The question is which of 8 crystals of space group Cm has a density of states near the Fermi level equal to 0.132 states/eV per atom to within 0.020 states/eV per atom. Candidates are calculated one after another with PBE, using CP2K.

Earlier calculations give the following values of mean nearest-neighbour distance for the candidates.

| candidate | mean nearest-neighbour distance (Å) |
|---|---|
| Ti2NiMo3 | 2.63 |
| AlGa3AsN3 | 2.04 |
| Si3GeSnC3 | 2.02 |
| HfSi3Ge2C2 | 2.08 |
| SiGe3Pb2 | 2.55 |
| MoAsP | 2.48 |
| Ti2FeSeS3 | 2.37 |
| Si2Ge3Pb5 | 2.67 |

Earlier results for crystals of space group Cm show that those with a larger mean nearest-neighbour distance mostly have a higher density of states near the Fermi level. This guides the choice of candidates.

The search begins with Ti2NiMo3, which gives 1.149 states/eV per atom. Since the value exceeds the target, the search moves to a smaller mean nearest-neighbour distance. AlGa3AsN3, at 2.04 Å, gives 0.071 states/eV per atom. A straight line through the last two results puts the target at a mean nearest-neighbour distance of about 2.07 Å. Of the remaining candidates, HfSi3Ge2C2 (2.08 Å) comes nearest. It gives 0.140 states/eV per atom. This crystal is the one sought, and the search ends.